The strain along [001] under uniaxial stress is sought at which SnPb4Se5 (I4/mmm) has a transverse strain of 0.06 % within 0.01 %. Each run is a PET-OMAD-S calculation in UPET. Settings other than -1.6, -0.8, +0.8 and +1.6 % are not available.

At +1.6 %, the first result is -0.13 %. With the value too low and given that a crystal that is stretched in one direction usually shrinks across it, the next run uses -0.8 %. It gives 0.06 %. The target 0.06 % is met within the tolerance, which ends the search after two runs.